### Searching among crystals that contain boron for a crystal with a given elastic constant C13

Question: which of these 13 crystals that contain boron reaches an elastic constant C13 of 180 GPa, within 6 GPa? I answer it by calculating candidates one by one with PET-OMAD-S in UPET 0.3.1. From earlier calculations, the candidates have the following formation energies.

```
candidate	structure	formation energy (eV/atom)
HfTa3B8	P6/mmm	-0.8136
OsB2	P6_3/mmc	-0.2323
Ta4B3	R3m	-0.5057
SrB2C2	I4/mcm	-0.3113
Cu4BN2Cl	P4/mmm	0.1027
InSiB	P6_3/mmc	0.3245
InBN2	R3m	0.0411
B4AsPN2	P-42m	-0.1841
ScNbB4	P6/mmm	-0.9184
GaCu2BTe4	I-4	-0.0145
AlB3As2P2	R3m	-0.1368
Ga5BSb2N4	P3m1	-0.2020
AlB5Sb6	P3m1	0.3659
```

I choose using a trend from earlier results for crystals that contain boron: where the formation energy is higher, the elastic constant C13 is mostly lower.

My first choice is InSiB, which gives 20 GPa. The value is too low, so the next candidate is Ta4B3, with a lower formation energy of −0.5057 eV/atom. It yields 155 GPa. Since that falls short, I pick HfTa3B8, with the lower formation energy of −0.8136 eV/atom. Its result is 183 GPa. With this I have found the crystal for the target of 180 GPa after three runs.